# Which of the crystals of space group P6_3/m meets a target minimum direct gap?

Using VASP 6.6.1 at the PBE+D3(BJ) level, we calculate the minimum direct gap of 8 crystals of space group P6_3/m one at a time until a value of 4.98 eV, within 0.06 eV, is found.

Previously computed values of the mean nearest-neighbour distance are collected for all candidates in the following table.

| candidate | mean nearest-neighbour distance (Å) |
|---|---|
| Si3Sb2O9 | 1.686 |
| La2Si3O9 | 1.738 |
| LaBr3 | 3.091 |
| Si3N4 | 1.735 |
| LaCl3 | 2.941 |
| Ge3N4 | 1.858 |
| Si3As2O9 | 1.660 |
| Si3Bi2O9 | 1.708 |

Earlier results for crystals of space group P6_3/m indicate that those with a larger mean nearest-neighbour distance mostly have a smaller minimum direct gap, and this trend guides the choice of candidates. The initial calculation, for LaCl3, returns a minimum direct gap of 3.97 eV. With the value too low, a smaller mean nearest-neighbour distance is sought, and La2Si3O9 (1.738 Å) is selected. It returns 4.60 eV. The result is below the target, so Si3As2O9, with a smaller mean nearest-neighbour distance of 1.660 Å, is calculated next and gives 5.02 eV. The result agrees with 4.98 eV within the tolerance, so this crystal is the one sought.